## Finding the biaxial strain in the (0001) plane that gives Te (P3_121) a target volume per atom

The volume per atom of Te (P3_121) depends on the biaxial strain in the (0001) plane, and PBE+D4 runs in CP2K 2026.2 are used to find where it reaches 32.3 Å³, within 0.1 Å³. Runs are available only at the following settings: -2, -1, 0, +1 and +2 %.

The first run, at 0 %, gives 32.7 Å³. The current value is too high. Since stretching a crystal usually gives it more volume, the next run uses -1 %, which gives 32.3 Å³. That lies within the tolerance, which ends the search.